Picking one of the crystals that contain aluminium by its band gap

The question was which of 9 crystals that contain aluminium had a band gap of 3.93 eV, within 0.20 eV. We calculated the band gap one candidate at a time, with PBE+D2 in Quantum ESPRESSO. We did not relax the structures here. That had been done earlier with r2SCAN. The mean atomic mass was already known for every candidate. It is listed below.

```
candidate,structure,mean atomic mass (u)
AlBN2,Pmc2_1,16.5
AlB3N4,P6_3mc,14.4
ScAl2GaP4,P4/mmm,36.6
Al2BN3,P6_3mc,17.8
Al3AsPN,P3m1,33.5
AlN,wurtzite,20.5
YAlO3,R32,32.8
Al7BN8,P3m1,19.5
Al2InN3,Cmc2_1,35.1
```

Earlier results for crystals that contain aluminium showed a pattern. Those with a higher mean atomic mass mostly had a smaller band gap. This guided the choice.

First came Al2InN3. Its band gap was 1.58 eV.

The result was below the target. We chose Al7BN8, whose mean atomic mass was lower at 19.5 u. It gave 3.90 eV.

This was the crystal we were looking for. The search stopped.